The question is at which pressure the volume per atom of TiO2 (I4_1/amd) reaches 11.166 Å³, within 0.030 Å³. It is answered by calculations with PBEsol in Quantum ESPRESSO 7.5. At settings other than 0, 3, 6, 9 and 12 GPa, no runs could be done.

The calculation at 12 GPa serves as a starting point and gives 10.643 Å³. It is known that pressure lowers the volume per atom. With the current value too low, the search therefore moves to 6 GPa, where the result is 10.970 Å³. A straight line through the last two runs reaches the target at about 2.4 GPa. The nearest available setting is 3 GPa, which gives 11.147 Å³. Since this value satisfies the tolerance, the search terminates after three runs.